The density of TaV2 (cubic Laves) as a function of biaxial strain in the (001) plane

At what biaxial strain in the (001) plane would the density of TaV2 (cubic Laves) reach 10.73 g/cm³, within 0.01 g/cm³? Calculations with LDA in VASP were used to find out. Only a fixed set of settings was available for the simulations: 0, +1, +2 and +3 %.

The initial run was made at 0 % and gave 10.99 g/cm³. The value so far was too high. Since stretching a crystal usually lowers its density, the next run used +1 %, which gave 10.91 g/cm³. According to a linear estimate from the last two points, the target lay at about +3.2 %. The run at +3 %, the nearest setting, gave 10.74 g/cm³. At +3 %, with 10.74 g/cm³, the target of 10.73 g/cm³ was met. The search took three runs.